The question considered here is at which strain along [111] under uniaxial stress the maximum zone-centre phonon frequency without LO shift of CeO2 (fluorite) reaches 439.4 cm⁻¹, to within 0.4 cm⁻¹. It is answered by calculations with PBEsol in VASP 6.6.1. It should be understood that results can be obtained solely at -2, -1, 0, +1 and +2 %.

The first run, at 0 %, gives 435.1 cm⁻¹. This is too low. Since a single run does not show in which direction to proceed, a second run is made at -1 %. It gives 437.1 cm⁻¹. According to a straight line through the last two points, the target lies at about -2.1 %. Of the available settings, -2 % is nearest. It yields 439.3 cm⁻¹. The run at -2 %, giving 439.3 cm⁻¹, satisfies the target of 439.4 cm⁻¹. In all, three runs were made.

For reference, every run is collected below in the order of execution.

\begin{tabular}{lr}
\hline
strain (\%) & max. phonon at Γ, no LO shift (cm⁻¹) \\
\hline
0 & 435.1 \\
-1 & 437.1 \\
-2 & 439.3 \\
\hline
\end{tabular}